The question addressed is which pressure brings the lattice parameter c of AlB3N4 (P-6m2) to 12.330 Å, within 0.090 Å. Answers are obtained from PBE+D3(BJ) calculations carried out in VASP. Calculations are available only at the following settings: 0, 2, 4, 6 and 8 GPa.

At 0 GPa, the initial calculation yields 13.024 Å. So far the value is too high. It is known that pressure usually shortens the lattice parameters. The search therefore moves to 4 GPa, and the result is 11.896 Å. A linear estimate from the two latest runs gives approximately 2.5 GPa. The nearest available setting is 2 GPa, where the result is 12.332 Å. With this result inside the tolerance, the search is complete after three runs.

The table that follows lists each of the runs described above, ordered as they were performed.

```
pressure (GPa)   c (Å)
0               13.024
4               11.896
2               12.332
```